We now use LAMMPS 22 Jul 2025 and EAM to find out at what biaxial strain in the (100) plane the mean nearest-neighbour distance of Fe2PdPt (P4/mmm) comes to 2.5400 Å, allowing a tolerance of 0.0040 Å. We are limited to a fixed set of settings here, namely -3, -2, -1 and 0 %, so no other values can be chosen.

Our first calculation is at 0 %. The result is 2.6199 Å. So far the value is too high. Since stretching a crystal usually moves its atoms apart, the next setting to try is −2 %, which gives 2.5675 Å. A straight line through the last two runs reaches the target at about −3.0 %. The nearest setting available is −3 %, which gives 2.5413 Å. This lies within the tolerance, so the search is finished after three runs.